The 14 crystals of space group P4/nmm that contain silicon considered here are calculated one at a time with PBEsol in the unnamed code, until one gives a maximum zone-centre phonon frequency without LO shift of 354 cm⁻¹ within 9 cm⁻¹.

Earlier calculations give the bulk modulus of every candidate, as set out in the following table.

```
candidate,bulk modulus (GPa)
NaSiSn,32.4
MoSiAs,177.1
NbSiC,201.9
MoSiGe,196.5
HfTiSi,147.8
TiVSi,161.4
NaCdSi,36.4
WSiGe,208.3
TaSiSb,150.9
TiPdSi,153.3
WSiAs,185.2
RuSiGe,165.1
TaSiP,190.0
VSiGe,162.5
```

For crystals of space group P4/nmm that contain silicon, earlier calculations indicate that the maximum zone-centre phonon frequency without LO shift is mostly higher where the bulk modulus is higher. The selection of candidates follows this trend.

TiVSi is taken first. Its maximum zone-centre phonon frequency without LO shift is 439 cm⁻¹. The result exceeds the target. The next candidate is therefore HfTiSi, whose bulk modulus is lower at 147.8 GPa, and it yields 366 cm⁻¹. With the result above the target, NaCdSi follows, having a bulk modulus of 36.4 GPa, which is lower. Its result is 249 cm⁻¹. Outcome: no match found. The results gathered, taken together with the rule that steered the search, place the bulk modulus of the wanted crystal between 36.4 GPa and 147.8 GPa. No remaining candidate has a bulk modulus in that interval. Closest result: HfTiSi, with 366 cm⁻¹.